Which of the crystals of space group P3m1 has the wanted band gap

Among 8 crystals of space group P3m1, we looked for one with a band gap of 2.217 eV, allowing 0.070 eV, and evaluated the candidates one by one with B3LYP in the unnamed code. Each structure was first relaxed with PBEsol, and these calculations started from the result.

The mean atomic mass, already known for every candidate, is listed below.

| candidate | mean atomic mass (u) |
|---|---|
| Zn3HgS4 | 65.6 |
| ZnHgO2 | 74.5 |
| YScAlN3 | 33.8 |
| YScGaN3 | 40.9 |
| ZnSnO2 | 54.0 |
| YScInN3 | 48.5 |
| Zn2Cd2SeS3 | 66.3 |
| ScAl2InN4 | 33.7 |

In earlier results for crystals of space group P3m1, the band gap was mostly smaller where the mean atomic mass was higher. The search uses this as a guide.

1. A first calculation for ScAl2InN4 yields a band gap of 3.174 eV.
2. Since the result is too high, we chose YScInN3, whose mean atomic mass is higher at 48.5 u, and obtained 2.684 eV.
3. A straight line through the last two results puts the target at a mean atomic mass of about 62.6 u. Of the remaining candidates, Zn3HgS4 (65.6 u) comes nearest, and it gives 2.273 eV.

The result falls within the tolerance, so this is the crystal the search was looking for.